The target is a lattice parameter a of 6.740 Å for Ge3N4 (I-43d), within 0.020 Å, and the setting to find is the share of Ge replaced by Si. The runs used PBEsol in the unnamed plane-wave code. The available settings for runs are 0, 16.7, 50, 83.3 and 100 %, and no others.

At 83.3 %, the first run gives 6.515 Å.
Too low. One point does not tell which way to move, so the next run is at 50 % and gives 6.634 Å.
A straight line through the last two runs reaches the target at about 20 %. The nearest available setting is 16.7 %, which gives 6.754 Å.
This lies within the tolerance of the target, which ends the search.